# Choosing among films that contain calcium to match a set work function

Which of 10 films that contain calcium has a work function of 2.76 eV, to within 0.03 eV? Calculations with PBE in the unnamed code, one candidate at a time, answer this. We already have the mean nearest-neighbour distances of all the candidates from earlier work:

| candidate | crystal structure | film | mean nearest-neighbour distance (Å) |
|---|---|---|---|
| CaSi2(11-20) | R-3m | 3.9 Å | 2.522 |
| SrCa5(100) | C2/m | 6.5 Å | 3.786 |
| Sr8Ca4As6O3(100) | – | 7 Å, Ca at the surface | 2.743 |
| BaCaGa4P4(11-20) | P-3m1 | 5.9 Å | 2.477 |
| CaSiGe(11-20) | R3m | 7.8 Å | 2.606 |
| CaGa2(11-20) | P6_3/mmc | 6.8 Å | 2.835 |
| Ca2InN(001) | Cmcm | 12.5 Å | 2.522 |
| CaZrSi2(010) | Amm2 | 10.2 Å | 2.640 |
| CaMn5S6(100) | C2/m | 16.6 Å | 2.496 |
| CaLaCu4Ge4(010) | C2/m | 8.4 Å | 2.567 |

Among films that contain calcium, a larger mean nearest-neighbour distance has mostly gone with a smaller work function in earlier results. We use this to choose the next candidate. The search begins with CaSiGe(11-20), giving 3.20 eV. Since the value is too high, a crystal with a larger mean nearest-neighbour distance comes next. That is CaGa2(11-20), at 2.835 Å, and it yields 3.75 eV. Contrary to the rule of thumb, CaGa2(11-20) takes us further from the target. The mean nearest-neighbour distance evidently does not decide everything, and we carry on. Since the value is too high, a crystal with a larger mean nearest-neighbour distance comes next. That is SrCa5(100), at 3.786 Å, and it yields 2.76 eV. This is the crystal in question, found after three runs.